Finding the pressure that gives KF (rock salt) a chosen minimum direct gap

We look for the pressure at which KF (rock salt) has a minimum direct gap of 9.5 eV, within 0.1 eV, using PBE0 in Quantum ESPRESSO. All calculations start from structures relaxed with PBEsol. The set of possible settings is limited to 0, 3, 6 and 9 GPa.

Our first run is at 0 GPa. It yields 9.1 eV.

Starting from an extreme setting gave a value that is too low. That leaves settings on one side only, and the next run, with 3 GPa, gives 9.6 eV.

That is within the tolerance, which ends the search after two runs.